Which pressure gives NiPdPt2Ge4 (Pm) the density we want

At what pressure does the density of NiPdPt2Ge4 (Pm) come to 11.173 g/cm³ (within 0.020 g/cm³)? To find out, we ran PET-OMat-S calculations in UPET. Only a fixed set of settings is available for runs, namely 0, 1.5, 3, 4.5 and 6 GPa.

Starting at 1.5 GPa, we get 11.058 g/cm³.

The value so far is too low. Since pressure raises the density, the next setting to try is 3 GPa, and it gives 11.175 g/cm³.

This falls inside the tolerance, so the search is finished.

Interpolated between the runs, exactly 11.173 g/cm³ falls at about 2.97 GPa.